Using LDA in Quantum ESPRESSO, I search for the biaxial strain in the (001) plane at which the volume per atom of Hf2SiSnO8 (I-4m2) equals 11.79 Å³, within 0.02 Å³. For this question, I am limited to 0, +1, +2 and +3 %.

I start with a run at 0 % and obtain 11.63 Å³. My result is too low at this point. Since stretching a crystal usually gives it more volume, the next setting should be +1 %. It gives 11.79 Å³. With this I have reached 11.79 Å³ within the tolerance, after two runs in all.